Candidates are calculated one after another until one has a formation energy of -1.52 eV/atom, within 0.10 eV/atom. The pool holds 17 crystals that contain hafnium. The method is PBEsol in GPAW.

Earlier calculations give the volume per atom of each candidate. The table lists these values.

```
candidate           structure  volume per atom (Å³)
Hf6VSiC4                P-6m2                14.477
HfTiSn2S8                C2/m                21.992
Hf3Ti2NbN6               Amm2                10.702
Hf2CS                P6_3/mmc                14.553
Hf2FePt3                 R-3m                16.213
ZrHfTiPb3O9              P3m1                13.621
HfTiO4                 I4_1md                11.465
Hf2Nb3SiCN3              Imm2                12.243
HfZn                CsCl type                17.293
HfSi2GeO8                  P3                18.745
HfSnO3       cubic perovskite                13.909
ZrHfS4                 P2_1/c                21.602
HfSnSe4                  Cmmm                26.287
HfSi2GeO8                Pmmm                 9.635
HfSnO4               P2_12_12                12.012
HfMoS4                  P-4m2                18.220
Sr2HfTiO6               Fm-3m                12.845
```

For crystals that contain hafnium, the volume per atom and the formation energy tend to rise together. A larger volume per atom usually means a higher formation energy. The search uses this pattern.

The calculation for HfMoS4 comes first. Its formation energy is -0.78 eV/atom. The target is lower. Hence Hf2CS is tried, whose volume per atom is smaller at 14.553 Å³. Its value is -1.45 eV/atom. This result meets the target of -1.52 eV/atom. The search ends with this crystal.